# Locating a target minimum direct gap among crystals of three elements

For a set of 12 crystals of three elements, a candidate with a minimum direct gap of 1.09 eV, within 0.07 eV, was sought. The calculations were performed with Quantum ESPRESSO and PBEsol+D3(BJ), one candidate at a time. The structures used here were obtained from a preceding relaxation with PBE. The candidates are listed below together with their known mean atomic mass.

| candidate | structure | mean atomic mass (u) |
|---|---|---|
| Al5AsP4 | R3m | 33.4 |
| AlIn3O6 | R3 | 46.7 |
| Cd2SeS | R3m | 84.0 |
| BC2N | P222_1 | 12.2 |
| MgSiO3 | Cm | 20.1 |
| Ca3PI3 | Pm-3m | 76.0 |
| AlGa2As3 | I-4m2 | 65.2 |
| SiSnC2 | P3m1 | 42.7 |
| LiGaC | P6_3/mmc | 29.6 |
| Mg2PBr | P3m1 | 39.9 |
| ZnCd2S3 | Imm2 | 64.4 |
| Si3GeO8 | Cmmm | 23.7 |

The choice of the next candidate was based on earlier results for crystals of three elements, according to which a higher mean atomic mass is mostly accompanied by a smaller minimum direct gap.

A value of 1.97 eV was obtained for the first candidate, BC2N. As the value was too high, Mg2PBr was taken next because of its higher mean atomic mass of 39.9 u. A value of 1.73 eV was obtained. This result is too high, so a crystal with a higher mean atomic mass was chosen next: ZnCd2S3, whose mean atomic mass is 64.4 u. It gave 1.07 eV. With this value, the crystal sought was found, and no further candidates were examined.